At which biaxial strain in the (001) plane does the density of MoSiGe (I4mm) reach 7.408 g/cm³, within 0.040 g/cm³? This was determined with PET-OMAD-S calculations in UPET. Only the settings -3, -1.5, 0, +1.5 and +3 % were accessible in the calculations.

At 0 %, the initial value is 7.759 g/cm³. The value obtained so far is too high. Since stretching a crystal usually lowers its density, the next run uses +1.5 %, which gives 7.580 g/cm³.

Joining the last two runs by a straight line gives an estimate of about +2.9 %, and the closest setting that can be used, +3 %, gives 7.402 g/cm³. With this value inside the tolerance, the search is complete.